For GaAs (wurtzite), the thickness of a film with (11-20) faces is sought at which the mean nearest-neighbour distance equals 2.4661 Å within a tolerance of 0.0008 Å. The calculations use MACE-MPA-0 in MACE. At settings other than 4.1, 6.1, 8.1 and 10.2 Å, no runs could be done.

The search begins at 6.1 Å, where the result is 2.4501 Å.

The value lies below the target. To establish the direction of change, a further run is made at 8.1 Å, which yields 2.4627 Å.

The change was in the right direction but insufficient, so the setting is moved further to 10.2 Å. This gives 2.4659 Å.

This lies within the tolerance, and the search ends after three runs.